# The formation energy of crystals that contain silicon and the closest match to a target

Of 11 crystals that contain silicon, one is sought whose formation energy comes to -1.384 eV/atom, within 0.060 eV/atom. Each candidate is calculated in turn with PBEsol in VASP 6.6.1. Earlier calculations give the volume per atom of each candidate:

<table>
<tr><th>candidate</th><th>structure</th><th>volume per atom (Å³)</th></tr>
<tr><td>Si14GeSn</td><td>R3</td><td>18.780</td></tr>
<tr><td>ZrTa3Si4</td><td>Pmm2</td><td>16.145</td></tr>
<tr><td>NbSi3Ge2C2</td><td>Amm2</td><td>15.606</td></tr>
<tr><td>Ni5PtSi4Ge2</td><td>Pm</td><td>12.368</td></tr>
<tr><td>Si4Ge4SnPb3</td><td>P1</td><td>26.050</td></tr>
<tr><td>Co3PdSi3Ge</td><td>Pm</td><td>12.484</td></tr>
<tr><td>TiWSi2Ge2</td><td>P4mm</td><td>14.391</td></tr>
<tr><td>Zr2SiN4</td><td>R3m</td><td>11.628</td></tr>
<tr><td>SnSiO4</td><td>I-4m2</td><td>11.212</td></tr>
<tr><td>CoPdW8Si2</td><td>P422</td><td>14.503</td></tr>
<tr><td>Ni4RuSi10</td><td>R-3m</td><td>13.362</td></tr>
</table>

Earlier results for crystals that contain silicon show that those with a larger volume per atom mostly have a higher formation energy. This guides the choice among the candidates.

Starting with NbSi3Ge2C2, the result is 0.283 eV/atom. Too high, so the search moves to a smaller volume per atom. The choice is SnSiO4, with 11.212 Å³, which gives -2.082 eV/atom. By a linear estimate, the target lies at a volume per atom of about 12.509 Å³. The next candidate is Co3PdSi3Ge, nearest at 12.484 Å³, with a result of -0.541 eV/atom. The last two results, joined by a straight line, call for a volume per atom near 11.788 Å³. Among those left, Zr2SiN4 (11.628 Å³) is closest. It gives -1.366 eV/atom. This is the crystal that was looked for, and the search stops here.